Search over pressure for a target lattice parameter c in H2C5S2N2 (P2_1/c)

We search for the pressure at which the lattice parameter c of H2C5S2N2 (P2_1/c) reaches 16.1349 Å within 0.1000 Å, computing each run with HSE06+D3 in VASP 6.6.1. We restrict the calculations to the settings 0, 2, 4 and 6 GPa, since the setup admits no others.

We begin with a run at 0 GPa. It gives 17.6444 Å.

The current value is too high. Since pressure usually shortens the lattice parameters, the search moves to 2 GPa, which gives 16.5541 Å.

Since the last step helps but does not reach the target, we move on to 6 GPa and find 15.6768 Å.

From a linear estimate through the last two points, the target lies at about 3.9 GPa. At the nearest setting, 4 GPa, we find 16.0688 Å.

This is close enough to the target of 16.1349 Å, and the protocol ends after four runs.